The question here is at which pressure the volume per atom of CdSnO2 (P4mm) reaches 15.1 Å³, within 0.1 Å³. Calculations with LDA in CP2K 2026.2 are used to answer it. Calculations are available only at the following settings: 0, 1.5, 3 and 4.5 GPa.

We begin at 0 GPa and obtain 16.2 Å³. With the result too high, we can rely on a simple physical fact: pressure lowers the volume per atom. The setting that this suggests next is 3 GPa, and it gives 15.1 Å³. With that, the target is met within the tolerance, and the search ends.